Selection from crystals of space group C2/c by minimum direct gap

Which of 12 crystals of space group C2/c has a minimum direct gap of 1.10 eV within 0.10 eV? To answer this, the minimum direct gap was calculated candidate by candidate using PBE in VASP 6.6.1.

Earlier calculations give the following values of the formation energy for the candidates.

| candidate | formation energy (eV/atom) |
|---|---|
| AlTlH4 | 0.106 |
| TaNbH2O6 | −2.214 |
| GaAuO3 | −0.837 |
| Zn3As2O8 | −1.358 |
| Cd2As3I | −0.245 |
| NaBiO2 | −1.381 |
| NaLiGe2 | 0.035 |
| Na2PbO2 | −1.192 |
| AgBiO2 | −0.715 |
| ZrSi2O6 | −2.998 |
| Cs4SnO4 | −1.467 |
| K3GaP2 | −0.389 |

Among crystals of space group C2/c, a higher formation energy has mostly gone with a smaller minimum direct gap in earlier results, and the selection was made accordingly.

The search starts with NaLiGe2, which gives 0.64 eV. This is below the target, so a crystal with a lower formation energy was chosen next: Cd2As3I, whose formation energy is −0.245 eV/atom. It gives 1.08 eV. The result matches the target of 1.10 eV within the tolerance, so this is the crystal sought.